# Looking for the strain along [001] under uniaxial stress that gives Zr3HfO8 (P-4m2) the wanted band gap

Task: tune the strain along [001] under uniaxial stress until Zr3HfO8 (P-4m2) has a band gap of 3.96 eV, within 0.01 eV. All runs are PBE in VASP 6.6.1. The available settings are limited to -2.4, -1.6, -0.8 and 0 %, and the answer must be sought among these.

Run 1 at 0 % gives 4.11 eV. Since the first run already used an extreme setting and its value was too high, the search can only move one way. −1.6 % is next and gives 3.97 eV. This falls within the tolerance of the target, and the search ends after two runs.